## Search among crystals with the rutile structure for a wanted density

The search covers 10 crystals with the rutile structure. Sought: a density of 3.1 g/cm³ within 0.2 g/cm³, calculated with r2SCAN in VASP, one candidate per run.

Candidates with their known mean atomic mass:

| candidate | mean atomic mass (u) |
|---|---|
| PbS2 | 90.44 |
| MgF2 | 20.77 |
| InSe2 | 90.92 |
| PtSe2 | 117.67 |
| PbO2 | 79.73 |
| InSb2 | 119.45 |
| PbSe2 | 121.71 |
| VO2 | 27.65 |
| SnTe2 | 124.64 |
| SnSe2 | 92.22 |

For crystals with the rutile structure, mean atomic mass and density have mostly risen together in earlier results: a higher mean atomic mass, a higher density. Candidates are picked accordingly.

First run on PbSe2: 6.5 g/cm³. The result is too high. The next candidate is VO2, with a lower mean atomic mass of 27.65 u. It gives 4.7 g/cm³. A lower mean atomic mass should lower the result. Candidate MgF2 (20.77 u) gives 3.2 g/cm³. The target was 3.1 g/cm³, and this crystal meets it. Search stopped after three runs.